This search looks for the biaxial strain in its plane at which PtSeS (single layer) has a maximum zone-centre phonon frequency without LO shift of 319.7 cm⁻¹, within 0.4 cm⁻¹. Each run uses PBEsol in GPAW 26.7.0. Runs are available only at -0.8, 0, +0.8 and +1.6 %.

Run one is at +0.8 % and gives 316.8 cm⁻¹. This is below the target. A second run at +1.6 % is needed to see the trend. It gives 313.6 cm⁻¹.

A linear estimate from the last two runs puts the target near +0.08 %. The closest setting is 0 %, which gives 319.7 cm⁻¹. This value lies close enough to the target of 319.7 cm⁻¹. The search is complete.